For Nb2Se3 (P2_1/m), the volume per atom depends on the biaxial strain in the (001) plane. Runs with SevenNet-0 in SevenNet are used to find where it equals 20.57 Å³, within 0.02 Å³. The available runs are limited to -1.5, -1, -0.5 and 0 %.

A first calculation at −0.5 % gives 20.81 Å³. The value so far is too high. It is known that stretching a crystal usually gives it more volume. The next setting is therefore −1.5 %, on the side this points to. It gives 20.58 Å³. With this result the target is met within the tolerance. In total the search took two runs.